## Which of the crystals of two elements meets a target band gap

This search uses HSE06@PBE in GPAW 26.7.0 to calculate the band gap of 11 crystals of two elements, one at a time, until one comes to 6.50 eV within 0.20 eV. The geometries come from an earlier relaxation with rev-vdW-DF2. For every candidate, the mean atomic mass is known in advance, as the table shows.

| candidate | structure | mean atomic mass (u) |
|---|---|---|
| HgBr2 | P4_2/nmc | 120.1 |
| InCl | Cmcm | 75.1 |
| WTe2 | R3m | 146.3 |
| CaCl2 | R-3m | 37.0 |
| MgS | rock salt | 28.2 |
| CdS | P3_221 | 72.2 |
| BN | wurtzite | 12.4 |
| GaP | P-6m2 | 50.3 |
| Ge3Cl8 | P2_1/c | 45.6 |
| ZnO | zinc blende | 40.7 |
| BP | wurtzite | 20.9 |

Among crystals of two elements, a higher mean atomic mass has mostly gone with a smaller band gap in earlier results. That is used here to pick candidates. The first candidate is Ge3Cl8, with a band gap of 2.46 eV. Since the value falls short, we turn to BP, with a lower mean atomic mass of 20.9 u. The result is 1.77 eV. The value for BP drifted away from the target despite its mean atomic mass. So mean atomic mass is not all that matters, and the search carries on. Since the value falls short, we turn to BN, with a lower mean atomic mass of 12.4 u. The result is 6.60 eV. This crystal meets the target, so the search is done.